## Which of the crystals with the rutile structure has the wanted mean nearest-neighbour distance

Of 9 crystals with the rutile structure, I want the one whose mean nearest-neighbour distance is 2.411 Å, within 0.020 Å. Calculations with HSE12s in the unnamed plane-wave code are done for one candidate at a time.

The following table gives the known mean atomic mass for every candidate.

| candidate | mean atomic mass (u) |
|---|---|
| SnO2 | 50.24 |
| RuO2 | 44.36 |
| VO2 | 27.65 |
| TiO2 | 26.62 |
| VS2 | 38.35 |
| GeO2 | 34.88 |
| RuS2 | 55.06 |
| GeS2 | 45.58 |
| RuSe2 | 86.34 |

For crystals with the rutile structure, earlier results suggest that a higher mean atomic mass mostly goes with a larger mean nearest-neighbour distance, and the choice of candidates follows this.

1. The first candidate is RuO2, and its mean nearest-neighbour distance comes out as 1.887 Å.
2. Since the value is too low, a higher mean atomic mass is needed. RuS2 has 55.06 u and gives 2.286 Å.
3. That is too low, so the next candidate should have a higher mean atomic mass: RuSe2, with 86.34 u. It gives 2.414 Å.

The search is complete after three runs, since this crystal is the one that was looked for.